Our goal is a volume per atom of 13.520 Å³ for Si2GeO6 (C2), within 0.020 Å³, and the setting we can change is the biaxial strain in the (010) plane. We find it by running PBE calculations in CP2K 2026.2. To answer this, we work with a short list of settings: 0, +0.5, +1 and +1.5 %. No other settings can be used for the runs.

We begin at 0 %. This first run gives 13.309 Å³.
Let us use what we know from physics. The current value is too low, and stretching a crystal usually gives it more volume. That points us toward +0.5 %, and the calculation gives 13.415 Å³.
The last two runs define a straight line, and that line reaches the target near +1.00 %. The closest setting on offer is +1 %. It gives 13.526 Å³.
This is within the tolerance, so we stop. In total the search needed three runs.